The question is at what number of layers the minimum direct gap of PtO2 (CdI2 type) equals 2.11 eV, give or take 0.01 eV. Each run is a rev-vdW-DF2 calculation in VASP 6.6.1. Keep in mind that runs are restricted to 1, 2, 3 and 4 layers.

A first run at 3 layers comes out at 1.93 eV. That falls short of the target. A second run at 1 layer should show the direction, and it gives 2.11 eV. Good enough. The search is finished.